Using PBE+U in VASP, we calculate the formation energy of 15 crystals that contain phosphorus one by one until a value of −2.11 eV/atom, within 0.08 eV/atom, is found.

Before the search begins, the mean atomic mass is known for all candidates. The values are listed below.

| candidate | structure | mean atomic mass (u) |
|---|---|---|
| Co2AgP2O8 | P2_1/c | 31.98 |
| Ni2PO5 | I4_1/amd | 28.54 |
| EuRu2PC | Cmcm | 79.42 |
| CdNi2P2O8 | Fddd | 32.29 |
| EuMn4P12 | Im-3 | 43.73 |
| CsFe2P6O18 | Cm | 26.61 |
| VCo2P2O9 | I4cm | 26.77 |
| CaCr2P2O8 | R-3 | 25.69 |
| RbFePO4 | P2_1 | 33.75 |
| BaEuPbP2 | Cmc2_1 | 111.69 |
| Eu2Cu2RuP4 | Ibam | 72.89 |
| FeCo3P4O16 | Pm | 25.52 |
| K2Co2P2O9 | P-1 | 26.80 |
| Eu5Bi2P2 | Cmce | 137.75 |
| Gd3Ni7BP | P6_3/mmc | 77.03 |

Earlier results for crystals that contain phosphorus show that those with a higher mean atomic mass mostly have a higher formation energy. We use this to guide the choice among the candidates.

Starting with Eu2Cu2RuP4, we obtain a formation energy of −0.73 eV/atom.

Too high. Following the rule of thumb, we move to a lower mean atomic mass and calculate FeCo3P4O16 (25.52 u), which gives −2.14 eV/atom.

This value lies within the tolerance of the target, so this crystal is the one we were looking for.